**Finding the strain along [001] under uniaxial stress that gives CoSi (P2_13) a target volume per atom**

At which strain along [001] under uniaxial stress does the volume per atom of CoSi (P2_13) reach 10.592 Å³, within 0.007 Å³? You answer this with PBEsol calculations in GPAW. You can run the calculation only at -1, 0, +1 and +2 %.

The first run, at 0 %, gives 10.639 Å³. So far the result is too high. We know that stretching a crystal usually gives it more volume. This tells us which side to search, and the next run uses -1 %, which gives 10.593 Å³. The run at -1 % gives 10.593 Å³, close enough to 10.592 Å³. You stop here after two runs.